Screening crystals that contain copper for a chosen minimum direct gap

In this section I try to find which of 9 crystals that contain copper has a minimum direct gap of 2.79 eV to within 0.07 eV, calculating the minimum direct gap of one candidate after another with HSE03 in VASP 6.6.1. For the structures, I used geometries that had been relaxed earlier with PBE. For each candidate, the mean atomic mass is already known, as shown in the table below.

| candidate | structure | mean atomic mass (u) |
|---|---|---|
| NbCuO3 | C2/m | 41 |
| Cu4SiCO6 | C2 | 33 |
| ScCuTe2 | P3m1 | 91 |
| Na2InCuP2 | P-4m2 | 48 |
| Al2CuAgS4 | I-4 | 44 |
| BaCu2Se2 | I4/mmm | 84 |
| NbCuO3 | R3c | 41 |
| Cu2SiO3 | Cmc2_1 | 34 |
| LiCuHBr | R3m | 38 |

Previous results for crystals that contain copper reveal a tendency for a higher mean atomic mass to accompany a smaller minimum direct gap, and the candidates were chosen with this in mind.

Starting with Al2CuAgS4, the minimum direct gap comes out as 2.70 eV. As this is too low, a crystal with a lower mean atomic mass was needed, so NbCuO3 (C2/m) (mean atomic mass of 41 u) came next and gave 2.09 eV. The value for NbCuO3 (C2/m) moved away from the target instead of toward it, so the mean atomic mass is not the whole story, and further candidates were tried. Since the result is too low, I chose a crystal with a lower mean atomic mass next, namely Cu4SiCO6 (33 u), and it gives 2.76 eV. That is within the tolerance, which identifies this crystal as the one being searched for.